We want to find the pressure at which Al3As2P (Imm2) has a mean nearest-neighbour distance of 2.3857 Å, give or take 0.0030 Å. The runs use PBEsol in VASP 6.6.1. We can run the calculation at 0, 1.5, 3 and 6 GPa, and at no other setting.

Our starting point is 0 GPa, which gives 2.4012 Å.

The result so far is too high, and pressure usually brings the atoms closer together. On that basis the search continues with 3 GPa, which returns 2.3728 Å.

A linear estimate from the last two runs puts the target near 1.6 GPa. We run at 1.5 GPa, the closest setting available, and get 2.3864 Å.

With this result inside the tolerance, the search is complete. It took three runs in total.